# Finding the biaxial strain in the (0001) plane that gives Al2NiCu4 (R3m) a chosen volume per atom

The task: find the biaxial strain in the (0001) plane at which Al2NiCu4 (R3m) has a volume per atom of 13.008 Å³, give or take 0.020 Å³. Calculations with PBE, run in VASP 6.6.1, will answer it. You cannot pick any value you like here. Runs are possible at 0, +0.75, +1.5 and +2.25 %, and at no other settings.

At +2.25 %, the first run comes out at 13.122 Å³. So far the value is too high. Since stretching a crystal usually gives it more volume, the next setting should lie on the side this points to, so we try +0.75 %. It gives 12.869 Å³.

A straight line through the last two runs reaches the target at about +1.57 %. The nearest available setting is +1.5 %, which gives 12.996 Å³. This result is close enough to the target of 13.008 Å³, and the search stops here after three runs.